## Picking one of the crystals that contain gallium to match a band gap

The aim is to find, among 8 crystals that contain gallium, one with a band gap of 2.285 eV (tolerance 0.020 eV). Each candidate is calculated in turn with RS-DDH in VASP. Geometries come from an earlier relaxation with HSE06.

For guidance, the known mean atomic mass of every candidate is listed below.

```json
[
  {"candidate": "AgGaS2", "structure": "I-42d", "mean atomic mass (u)": 60.43},
  {"candidate": "AlGaIn3P5", "structure": "C222_1", "mean atomic mass (u)": 59.60},
  {"candidate": "Al2GaCu3S6", "structure": "C2/m", "mean atomic mass (u)": 42.22},
  {"candidate": "AlGa2Cu3S6", "structure": "C2/m", "mean atomic mass (u)": 45.79},
  {"candidate": "Al3GaIn6P10", "structure": "C2", "mean atomic mass (u)": 57.47},
  {"candidate": "Ga2In3P5", "structure": "I-4m2", "mean atomic mass (u)": 63.88},
  {"candidate": "Al3GaP4", "structure": "Amm2", "mean atomic mass (u)": 34.32},
  {"candidate": "AlGa3In6P10", "structure": "C2", "mean atomic mass (u)": 61.74}
]
```

In crystals that contain gallium, the mean atomic mass and band gap have mostly moved in opposite directions in earlier results: a higher mean atomic mass, a smaller band gap. That is used to pick the next candidate.

Starting with Al3GaIn6P10, the band gap comes out as 1.924 eV.

That is below target. Next is Al2GaCu3S6, with a lower mean atomic mass of 42.22 u. Result: 2.285 eV.

That is close enough to 2.285 eV to be within the tolerance, so this crystal is the one sought.